This search goes through 10 crystals of space group R-3m that contain aluminium to find a lattice parameter a of 2.95 Å, within 0.01 Å. One candidate is calculated at a time, using MEAM in LAMMPS. The mean atomic mass of every candidate is known beforehand:

```
candidate  mean atomic mass (u)
TiAlN2                     25.7
AlPt                      111.0
AlNi                       42.8
MgAl4                      26.4
AlCo                       43.0
Al4Ni3                     40.6
MgAl                       25.6
Al3Ni                      34.9
MgAl7                      26.6
Al4Co                      33.4
```

The search relies on a trend seen in earlier results for crystals of space group R-3m that contain aluminium. Those with a higher mean atomic mass mostly have a smaller lattice parameter a.

TiAlN2 is calculated first. The result is 2.99 Å.

That is too high, so the next candidate has a higher mean atomic mass: Al3Ni, with 34.9 u. It gives 2.81 Å.

Joining the last two results by a straight line suggests a mean atomic mass of about 27.7 u. MgAl7, at 26.6 u, is the nearest remaining candidate and gives 2.92 Å.

The result is below the target. A crystal with a lower mean atomic mass is next, MgAl4 at 26.4 u, and it gives 2.95 Å.

That settles it: this is the crystal that was looked for.